This example searches among 9 crystals of space group C2/c. The goal is a formation energy of −2.785 eV/atom, within 0.080 eV/atom. Each run calculates one candidate with r2SCAN in VASP.

From earlier calculations, each candidate has a known mean nearest-neighbour distance. The table gives them.

\begin{tabular}{lr}
\hline
candidate & mean nearest-neighbour distance (Å) \\
\hline
YTaSe4 & 2.56 \\
YTaO4 & 1.97 \\
YAl2N3 & 2.02 \\
Li7VAs4 & 2.48 \\
YTaS4 & 2.43 \\
Ta2VC3 & 2.14 \\
Ge2SnO6 & 1.77 \\
AuPt2 & 2.80 \\
NaCaBO3 & 1.73 \\
\hline
\end{tabular}

What do earlier results tell us? For crystals of space group C2/c, the formation energy is mostly higher when the mean nearest-neighbour distance is larger. We pick candidates with this in mind. First we calculate Li7VAs4. This gives −0.801 eV/atom. The value exceeds the target. Next is Ge2SnO6, with a smaller mean nearest-neighbour distance, namely 1.77 Å. The calculation gives −1.785 eV/atom. The value is above the target. The next candidate should have a smaller mean nearest-neighbour distance. We take NaCaBO3, whose mean nearest-neighbour distance is 1.73 Å. The result is −2.760 eV/atom. This is the crystal sought. We found it after three runs.